### A search among crystals of space group Cm for a given Debye temperature

The task is to find, among 9 crystals of space group Cm, a crystal with a Debye temperature of 398.3 K, within 9.0 K. Candidates are calculated one at a time with PBEsol in the unnamed code. Previously calculated values of volume per atom are as follows.

```json
[
  {"candidate": "Mg2CdHg3S6", "volume per atom (Å³)": 24.26},
  {"candidate": "AgSi2P3", "volume per atom (Å³)": 19.10},
  {"candidate": "AlGa2In3As2P4", "volume per atom (Å³)": 23.51},
  {"candidate": "AlInBSb3", "volume per atom (Å³)": 26.43},
  {"candidate": "In4I2BrCl", "volume per atom (Å³)": 32.07},
  {"candidate": "Zn3Al3SbAs2Se3", "volume per atom (Å³)": 23.61},
  {"candidate": "ZnCdTe2", "volume per atom (Å³)": 30.87},
  {"candidate": "Si6GeSn", "volume per atom (Å³)": 21.83},
  {"candidate": "TaAg2Pt2", "volume per atom (Å³)": 15.86}
]
```

Earlier results for crystals of space group Cm show that a larger volume per atom mostly comes with a lower Debye temperature. This trend guides the choice of candidates.

Candidate 1 is Si6GeSn, and the result is 463.9 K.

Too high. Moving to a larger volume per atom, the next candidate is Mg2CdHg3S6 (24.26 Å³), with a result of 201.8 K.

A straight line through the last two results puts the target at a volume per atom of about 22.44 Å³. Of the remaining candidates, AlGa2In3As2P4 comes nearest (23.51 Å³) and gives 327.6 K.

The search ends without a match. From the results so far and the rule that guided the search, the wanted crystal should have a volume per atom between 21.83 Å³ and 23.51 Å³, but none of the untried candidates lies in that interval. The closest result was that of Si6GeSn, at 463.9 K.